Which of the films with (100) faces that contain sulfur has the ionisation energy we are after?

Out of 13 films with (100) faces that contain sulfur, which one comes to an ionisation energy of 5.683 eV, within 0.080 eV? We check the candidates one after another with HSE06@PBE in GPAW. Before these calculations, the structures had been relaxed with PBE. From previous calculations, the candidates have these values of band gap:

| candidate | crystal structure | film | band gap (eV) |
|---|---|---|---|
| Zn2CdSeS2(100) | Imm2 | 4.0 Å | 3.3 |
| Pb5SeS4(100) | C2/m | 6.2 Å | 1.3 |
| AlGaS3(100) | C2/m | 15.1 Å | 2.6 |
| CsRbGa2S4(100) | C2 | 17.7 Å | 3.6 |
| Pb4TeS3(100) | C2/m | 21.3 Å | 1.1 |
| Zn3SO2(100) | Imm2 | 3.5 Å | 4.1 |
| In2SeS(100) | Pmn2_1 | 6.1 Å | 1.4 |
| Zr3S2O4(100) | – | 7 Å, S at the surface | 2.6 |
| Pd3Pt3Se2S4(100) | – | 9 Å, Se at the surface | 0.9 |
| Al2SeS(100) | Pmn2_1 | 7.5 Å | 2.0 |
| Si2SO3(100) | – | 8 Å, S at the surface | 1.7 |
| Ga2TeS2(100) | I4_1md | 14.5 Å | 2.7 |
| Mg4ZnS5(100) | C2/m | 10.6 Å | 2.3 |

Among films with (100) faces that contain sulfur, a larger band gap has mostly gone together with a higher ionisation energy in earlier results. That helps decide which candidate to try.

The search begins with Si2SO3(100), giving 4.959 eV.

That falls short of the target, which points to a larger band gap. The choice is AlGaS3(100), with a band gap of 2.6 eV, and it comes out at 6.922 eV.

Drawing a straight line through the last two points suggests a band gap of roughly 2.0 eV. The nearest remaining candidate is Al2SeS(100) (2.0 eV), which gives 5.699 eV.

That matches the target of 5.683 eV, so this crystal is the one the search was after.